At which strain along [001] under uniaxial stress does the mean nearest-neighbour distance of SiGe3 (C2/m) reach 2.406 Å, within 0.001 Å? Calculations with LDA in the unnamed code are used to find out. The available settings are limited to 0, +1, +2 and +3 %.

We start at 0 %, which gives 2.391 Å. +1 % comes next, because the value is too low and stretching a crystal usually moves its atoms apart. This run gives 2.396 Å. By a linear estimate from the last two points, the target sits at about +3.0 %. The run at +3 %, the closest available, gives 2.406 Å. Close enough to 2.406 Å, so no further runs are needed.

The table that follows gathers the runs described above, listed in the order they were made.

```
strain (%)  mean nearest-neighbour distance (Å)
0                                         2.391
1                                         2.396
3                                         2.406
```